### Finding a crystal with a set transverse speed of sound among crystals of space group P-4m2

This search asks which of 9 crystals of space group P-4m2 has a transverse speed of sound of 3.184 km/s, within 0.070 km/s. We calculate the transverse speed of sound with SevenNet-l3i5 in SevenNet, one candidate at a time. The table below shows the mean nearest-neighbour distance of each candidate, as found in earlier calculations.

| candidate | mean nearest-neighbour distance (Å) |
|---|---|
| Cd2TeSe | 2.749 |
| Zn2SeS | 2.402 |
| GaInSb2 | 2.748 |
| GaInAs2 | 2.557 |
| AlBP2 | 2.054 |
| GaInBi2 | 2.835 |
| Al3AgAs2Se2 | 2.490 |
| GaInP2 | 2.449 |
| In2SbP | 2.689 |

This trend holds for crystals of space group P-4m2 in earlier results: as the mean nearest-neighbour distance gets larger, the transverse speed of sound mostly gets lower. It guides which candidate comes next. The first candidate is GaInSb2, with a transverse speed of sound of 1.663 km/s. That is too low, so the next candidate has a smaller mean nearest-neighbour distance: Zn2SeS, at 2.402 Å. It gives 2.360 km/s. Since the value is too low, we move to a smaller mean nearest-neighbour distance and calculate AlBP2 (2.054 Å), which yields 4.584 km/s. The search ends without a match. The results so far and the rule that guides the search indicate that the wanted crystal should have a mean nearest-neighbour distance between 2.054 Å and 2.402 Å, but no untried candidate falls in that range. The closest result is that of Zn2SeS, at 2.360 km/s.